Selecting one of the crystals of space group C2/m by its density

Among 13 crystals of space group C2/m, I looked for one with a density of 5.581 g/cm³ within 0.300 g/cm³, calculating the density with SevenNet-0 in SevenNet for one candidate at a time. I list below the mean atomic mass of each candidate, which is known in advance.

```
candidate	mean atomic mass (u)
Sc5AlN6	28.0
Ti4CN3	30.7
Ga2O3	37.5
GdInO3	64.0
Ti7C2N5	30.7
ZrTiSi4	41.9
Co2PdPt	104.8
Hf2NbWC4	85.2
Ga2InN3	49.4
WMo5	110.6
Cs2AgAuO2	100.4
NaLiSc2O4	23.0
Y6AlN7	47.0
```

Among crystals of space group C2/m, a higher mean atomic mass has in earlier calculations mostly gone together with a higher density, and I relied on this to choose the next candidate.

1. I began with Ga2InN3 and found a density of 7.331 g/cm³.
2. The result lies above the target, which calls for a lower mean atomic mass. I took Ti4CN3, at 30.7 u, and its calculation gave 5.240 g/cm³.
3. The result lies below the target, which calls for a higher mean atomic mass. I took Ga2O3, at 37.5 u, and its calculation gave 5.680 g/cm³.

This matches the target of 5.581 g/cm³ within the tolerance, so the search ended here after three runs.